The task is to find, among 12 crystals that contain silicon, a crystal whose band gap is 7.4 eV. A deviation of 0.2 eV is allowed. The calculations use mBJ in VASP, one crystal after another. Structure relaxation was done earlier, with PBEsol. The mean atomic mass is known in advance for each crystal. Here are the values.

| candidate | mean atomic mass (u) |
|---|---|
| SiGeO4 (Pmmm) | 27 |
| MgSiO3 (Pnma) | 20 |
| MnCdCu4Si2Se8 (Pm) | 69 |
| SiGe3As4O2 (P1) | 58 |
| ScGaSi2O7 (C2) | 26 |
| Hf3SiO8 (P2/m) | 58 |
| ZrHfSiSnO8 (Pmmm) | 45 |
| SiGeO4 (I4_1md) | 27 |
| MnSiN2 (Pna2_1) | 28 |
| SiGeSn4O8 (P3m1) | 50 |
| Si3Ge5 (Cm) | 56 |
| Mg4SiPbO8 (F-43m) | 33 |

Among crystals that contain silicon, a higher mean atomic mass mostly goes with a smaller band gap. This is known from earlier results, and it guides our choice.

1. Start with MnCdCu4Si2Se8. Its band gap is 1.1 eV.
2. Too low. We move to a lower mean atomic mass and choose MgSiO3 (20 u). This gives 7.3 eV.

This is the crystal sought. We found it after two runs.